**Finding the pressure at which Cs2CuSbF6 (P4/mmm) reaches a set density**

At which pressure does the density of Cs2CuSbF6 (P4/mmm) reach 5.221 g/cm³, within 0.080 g/cm³? PET-OMAD-S calculations in UPET 0.3.1 answer this. Only the settings 0, 2.5, 5 and 10 GPa can be computed.

Run one, at 0 GPa: 5.025 g/cm³.

It is known that pressure raises the density. The value so far is too low, so the search continues with 5 GPa, which yields 5.682 g/cm³.

The linear estimate from the last two runs is about 1.5 GPa. The closest setting available is 2.5 GPa, which gives 5.434 g/cm³.

No available setting reaches 5.221 g/cm³ within tolerance. The target lies between the results for 0 GPa and 2.5 GPa, and 0 GPa is the closer, at 5.025 g/cm³. A linear estimate places the target at about 1.2 GPa.